The aim here is to find the biaxial strain in its plane at which the minimum direct gap of WMoS4 (single layer) equals 1.897 eV to within 0.010 eV. The calculations use GFN1-xTB as implemented in tblite 0.8.0. Calculations are available only at -1, -0.5, 0, +0.5 and +1 %.

The search starts at 0 %, where the result is 1.756 eV. The result lies below the target. To find out which way to move, a second run is made at +0.5 %, giving 1.685 eV. A straight line through the last two runs reaches the target at about -0.99 %. The nearest available setting is -1 %, which gives 1.904 eV. This satisfies the tolerance around the target 1.897 eV, and the search concludes after three runs.